At which share of Zn replaced by Hg does Zn2TeS (P3m1) have a mean nearest-neighbour distance of 2.535 Å? Tolerance 0.010 Å. Runs use PBEsol in VASP 6.6.1. The available settings are 0, 25, 50, 75 and 100 %. Nothing in between can be run.

Run 1, at 50 %, gives 2.455 Å. Too low. One run does not show which way to go. Second run at 75 %: 2.535 Å. That is within the tolerance. We stop here.